The question is at which thickness of a film with (10-10) faces the band gap of ZnTe (wurtzite) reaches 1.545 eV, within 0.030 eV. Calculations with PBEsol in VASP answer it. Each run must use one of the settings 3.7, 7.4, 11.1 and 14.8 Å.

A first calculation at 11.1 Å yields 1.662 eV. The result is too high. A second point is needed to find the direction. At 3.7 Å the value is 2.204 eV. The last change made matters worse. The setting 14.8 Å lies on the other side. It yields 1.564 eV. This is close enough to the target. No further runs are needed.

The table below lists all runs in the order in which they were made.

| thickness (Å) | band gap (eV) |
|---|---|
| 11.1 | 1.662 |
| 3.7 | 2.204 |
| 14.8 | 1.564 |